The aim of this series of runs is to find the strain along [100] under uniaxial stress at which the density of Y3Sc2InN6 (P2/m) reaches 5.877 g/cm³, within 0.005 g/cm³. Each run is a PBEsol calculation in Quantum ESPRESSO 7.5. The settings available for runs are -1.5, -0.75, 0, +0.75 and +1.5 %, and each run uses exactly one of them.

The search begins at -0.75 %, where the result is 5.937 g/cm³. The result up to here was too high. Given that stretching a crystal usually lowers its density, the appropriate next setting was 0 %, and it gave 5.912 g/cm³. Drawing a straight line through the two most recent results puts the target at about +1.05 %. The closest setting that can be used is +0.75 %, which gives 5.887 g/cm³. The last step went in the right direction but not far enough, so the next run is made further on, at +1.5 %, and gives 5.862 g/cm³. No setting met the tolerance. +0.75 % and +1.5 % are neighbouring settings whose results lie on either side of the target of 5.877 g/cm³, but neither comes close enough. The closer of the two is +0.75 %, with 5.887 g/cm³, and a straight line between the two results reaches the target at about +1.05 %.